**Search among crystals of space group P4mm for a target transverse speed of sound**

Objective: identify which of 10 crystals of space group P4mm has a transverse speed of sound of 3.0 km/s, within 0.1 km/s. The transverse speed of sound is calculated for one candidate at a time with PET-OMAD-S in UPET.

For guidance, the previously known mean atomic mass of each candidate is listed.

| candidate | mean atomic mass (u) |
|---|---|
| Al3PtRhIr | 95 |
| Ti2Nb2CN3 | 42 |
| Hf2Nb2CN3 | 75 |
| Zr2Nb2CN3 | 53 |
| Ca2LaPC | 52 |
| CuRuMo2 | 89 |
| Al3NiIrRu | 72 |
| Ta2CuRu | 132 |
| Ti2CuRu | 65 |
| Hf2Si2SeS | 87 |

The choice is guided by earlier results for crystals of space group P4mm: in these, the transverse speed of sound is mostly lower where the mean atomic mass is higher. Candidate 1: CuRuMo2. Calculated transverse speed of sound: 2.2 km/s. Below target. Selecting a lower mean atomic mass: Ti2CuRu, mean atomic mass 65 u, result 3.0 km/s. The result agrees with the target of 3.0 km/s within the tolerance. This crystal is therefore the one sought, found after two runs.